This search asks which of 10 crystals of the Cu3Au type reaches a maximum atomic spin moment of 2.9 μB, within 0.1 μB. We use TPSS in VASP and calculate one candidate at a time. For each candidate, the density of states near the Fermi level is known from previous calculations. These values are collected here.

| candidate | DOS within 0.2 eV of the Fermi level (states/eV per atom) |
|---|---|
| FeNi3 | 0.73 |
| TiAg3 | 1.36 |
| FeCo3 | 0.87 |
| MnNi3 | 0.86 |
| TiCu3 | 1.39 |
| Ni3Pt | 1.46 |
| FePd3 | 0.81 |
| VAu3 | 0.85 |
| MnPt3 | 0.76 |
| MnZn3 | 0.55 |

Our choice was guided by earlier results for crystals of the Cu3Au type, which show that those with a higher density of states near the Fermi level mostly have a smaller maximum atomic spin moment.

The first candidate is VAu3, and its maximum atomic spin moment comes out as 2.5 μB.

That lies below the target, so we move to FeNi3, which has a lower density of states near the Fermi level of 0.73 states/eV per atom. The calculation gives 2.9 μB.

This is the crystal we were looking for, so the search ends here after two runs.